## Searching crystals of space group P31m for a target band gap

The task: find one of 11 crystals of space group P31m whose band gap is 2.519 eV, within 0.100 eV. We calculate candidates one by one with HSE06 in the unnamed code. Before these calculations we relax all structures with PBE. The table gives the known mean atomic mass of each candidate.

```
candidate      mean atomic mass (u)
In6Sb3As2P                    102.9
Pb6Te3SeS2                    147.4
Zn3Hg3Te2Se3S                 110.2
Al6As5P                        47.3
Zn6Te3SeS2                     76.5
Hg6Te3SeS2                    144.1
Ga6Sb3As2P                     80.4
Al5GaP6                        32.5
Al6Sb3As2P                     59.0
Al5InN6                        27.8
Mg2Zn3CdSe3S3                  57.5
```

Earlier data on crystals of space group P31m show a trend. Those with a higher mean atomic mass mostly have a smaller band gap. We let this trend guide the search.

Candidate one is Al5InN6. The calculation gives 4.198 eV. This is too high. So we pick a crystal with a higher mean atomic mass: Ga6Sb3As2P, with 80.4 u. It gives 0.000 eV. A straight line through the last two results puts the target at a mean atomic mass of about 48.8 u. Al6As5P comes nearest among those left, with 47.3 u. It gives 2.436 eV. That matches the target of 2.519 eV, and we stop here after three runs.